The aim was to identify, among 12 crystals that contain magnesium, a crystal whose volume per atom equals 12.3 Å³ to within 0.6 Å³. Calculations at the PBE+D3(BJ) level were run with VASP for one candidate at a time.

The mean atomic mass, already known for each candidate, is listed in the following table.

| candidate | structure | mean atomic mass (u) |
|---|---|---|
| Mg3CuCl8 | P2/m | 35.01 |
| Mg3Al2N4 | C2/c | 20.32 |
| MgB2F8 | P-3m1 | 17.99 |
| MgI2 | R-3m | 92.70 |
| CaMgPCl | R3m | 32.70 |
| MgZnO2 | P3m1 | 30.42 |
| MgCl2 | R-3m | 31.74 |
| MgCdSnO3 | P4mm | 50.57 |
| MgSnO2 | Imma | 43.75 |
| Mg2PBr | R3m | 39.87 |
| MgSnP2 | R3m | 51.24 |
| MgHg2SnO5 | P3m1 | 69.35 |

Earlier results for crystals that contain magnesium show that those with a higher mean atomic mass mostly have a larger volume per atom. This is used to guide the choice of candidates. The calculations began with MgSnP2, whose volume per atom came out as 24.7 Å³. The value exceeds the target. Accordingly, MgB2F8, whose mean atomic mass is lower at 17.99 u, was calculated next and yielded 12.0 Å³. This crystal is therefore the one that was sought, and the search is ended.